Searching films with (110) faces for a chosen surface energy

Using rigid-ion Morse in LAMMPS 22 Jul 2025, we will calculate the surface energy of 10 films with (110) faces one by one until we find one at 0.550 J/m², allowing a deviation of 0.040 J/m². The table below collects the mean nearest-neighbour distance for all candidates, known from earlier calculations.

| candidate | crystal structure | film | mean nearest-neighbour distance (Å) |
|---|---|---|---|
| BaSrO2(110) | P4/mmm | 10.9 Å | 2.6160 |
| Zn2SiO4(110) | I-42d | 9.9 Å | 1.6958 |
| GeO2(110) | rutile | 6.3 Å | 1.7887 |
| Zn2GeO4(110) | I-42d | 10.1 Å | 1.7734 |
| SiGeO4(110) | I4_1md | 6.5 Å | 1.6889 |
| BaO(110) | rock salt | 11.9 Å | 2.7178 |
| GeSnO4(110) | I4_1md | 4.6 Å | 1.8071 |
| NiO(110) | rock salt | 8.7 Å | 2.0414 |
| Mg3Zn2O5(110) | I4/mmm | 4.2 Å | 2.0880 |
| Sr2SnO4(110) | Cmce | 13.0 Å | 2.1488 |

Since earlier results for films with (110) faces show that a larger mean nearest-neighbour distance mostly comes with a lower surface energy, the mean nearest-neighbour distance gives us a hint about where to look. The first candidate is Mg3Zn2O5(110), and its surface energy comes out as 1.053 J/m². Because the result is too high, we choose BaSrO2(110), whose mean nearest-neighbour distance of 2.6160 Å is larger. Its result is 0.532 J/m². Here we have found the crystal we wanted, after two runs.